### Selecting from crystals of space group P4/mmm by transverse speed of sound

Which of 11 crystals of space group P4/mmm has a transverse speed of sound of 2.8 km/s? A deviation of up to 0.1 km/s is accepted. The transverse speed of sound is computed with LDA in SIESTA, for one crystal after another. The table below gives the known volume per atom of each candidate. The values are taken from earlier calculations.

| candidate | volume per atom (Å³) |
|---|---|
| HfTaSi2 | 17.083 |
| HfTiC2 | 10.970 |
| Ba2ZrSnO6 | 14.108 |
| HfNbC2 | 11.386 |
| NaLiBr2 | 22.013 |
| FeNi | 10.320 |
| CsZn4AsP2 | 20.403 |
| Al2NiRh | 12.164 |
| NbIr | 15.282 |
| ZnPd | 13.170 |
| SrAgO2 | 14.143 |

The choice of candidates is guided by earlier results for crystals of space group P4/mmm. In these, the transverse speed of sound is mostly lower when the volume per atom is larger. The search starts with CsZn4AsP2. The result is 2.4 km/s. The result lies below the target. The search moves to a smaller volume per atom. The next candidate is HfTaSi2, with 17.083 Å³. It yields 2.5 km/s. Since the value is too low, the next crystal needs a smaller volume per atom. NbIr has a volume per atom of 15.282 Å³. Its calculated value is 2.8 km/s. The sought crystal has been found. No further candidates are checked.